I want to find the biaxial strain in the (010) plane at which AlHO2 (Cmc2_1) has a minimum direct gap of 7.26 eV, within 0.01 eV. For this, I run HSE06@PBE calculations in GPAW 26.7.0. The crystal structures were relaxed beforehand with PBE+D3(BJ). The set of settings I can compute is fixed to -0.8, 0, +0.8 and +1.6 %, and no other setting can be checked.

At 0 %, the first calculation yields 7.23 eV. The value is below the target, and one run does not show the direction. A second run at +0.8 % gives 7.18 eV. Drawing a straight line through the last two runs puts the target at roughly −0.48 %. I take −0.8 %, the nearest available, and get 7.26 eV. This is close enough to 7.26 eV, so no further run is needed.

The table below lists all runs described above, in the order in which I made them.

| strain (%) | minimum direct gap (eV) |
|---|---|
| 0 | 7.23 |
| 0.8 | 7.18 |
| −0.8 | 7.26 |